### Worked example: the pressure at which InAu4Sb (F-43m) reaches a given mean nearest-neighbour distance

We wish to know the pressure at which the mean nearest-neighbour distance of InAu4Sb (F-43m) comes to 2.911 Å, give or take 0.003 Å. Calculations with PBEsol, carried out in VASP, will settle the question. Only the settings 0, 2, 4, 6 and 8 GPa can be computed. Intermediate values are not available.

The opening run is made at 0 GPa, and it returns 2.924 Å.
Our value is too high at this stage. Since pressure usually brings the atoms closer together, the next setting to try is 4 GPa, and it gives 2.895 Å.
The straight line through the last pair of points crosses the target at about 1.8 GPa, so the next run is at 2 GPa, the nearest setting. It yields 2.909 Å.
This meets the target of 2.911 Å within the tolerance, and the search ends after three runs.